The strain along [110] under uniaxial stress required for a chosen mean nearest-neighbour distance in Ti2N (rutile)

Question: at which strain along [110] under uniaxial stress does the mean nearest-neighbour distance of Ti2N (rutile) reach 2.0619 Å, within 0.0010 Å? We answer it with calculations using CHGNet 0.3.0 in the chgnet package. The available settings are 0, +0.8, +1.6 and +2.4 %. There are no runs at any other setting.

The first run is at 0 % and gives 2.0426 Å. Current value: too low. The physics says that stretching a crystal usually moves its atoms apart, so the next setting is +0.8 %, and it yields 2.0521 Å. A straight line through the last two runs reaches the target at about +1.63 %. The nearest available setting is +1.6 %, which gives 2.0619 Å. That is close enough to 2.0619 Å, within the tolerance, so the search ends after three runs.